Here 10 crystals that contain fluorine are checked one at a time for a density of 5.625 g/cm³, to within 0.100 g/cm³, using LDA in CP2K 2026.2. The mean atomic mass of every candidate is already known and listed below.

<table>
<tr><th>candidate</th><th>structure</th><th>mean atomic mass (u)</th></tr>
<tr><td>MgZnF4</td><td>I4_1md</td><td>27.61</td></tr>
<tr><td>Cd3Br4F2</td><td>I4/mmm</td><td>77.20</td></tr>
<tr><td>Sn2OF2</td><td>C2/m</td><td>58.28</td></tr>
<tr><td>MgF2</td><td>rutile</td><td>20.77</td></tr>
<tr><td>Sb2AsPF</td><td>C2/m</td><td>73.68</td></tr>
<tr><td>CrAlF5</td><td>Immm</td><td>24.85</td></tr>
<tr><td>ZrPbS2F2</td><td>P4mm</td><td>66.76</td></tr>
<tr><td>Co2PF</td><td>R-3m</td><td>41.96</td></tr>
<tr><td>Mg3HgF8</td><td>Pmmm</td><td>35.46</td></tr>
<tr><td>CuSbI2F2</td><td>P4mm</td><td>79.52</td></tr>
</table>

Earlier results for crystals that contain fluorine show that those with a higher mean atomic mass mostly have a higher density. We use this to choose the next candidate. First up is MgF2, with a density of 3.219 g/cm³. That is too low, so next is a crystal with a higher mean atomic mass. This is Sn2OF2, at 58.28 u, and it gives 5.636 g/cm³. This is the crystal we were looking for, so the search stops here.